## Share of Si replaced by Ge needed for the target density of SiO2 (rutile)

The task is to find the share of Si replaced by Ge giving SiO2 (rutile) a density of 4.633 g/cm³, to within 0.090 g/cm³. Runs are done with MACE-MPA-0 in MACE. Runs are possible only at 0, 25, 50, 75 and 100 %.

We start at 75 % and obtain 5.574 g/cm³. Too high. One point gives no direction, so the second run is at 50 %, giving 5.133 g/cm³. A linear estimate from the last two runs puts the target near 22 %. We run at 25 %, the closest available setting, and get 4.642 g/cm³. The result meets the target of 4.633 g/cm³ within tolerance, and the search is complete.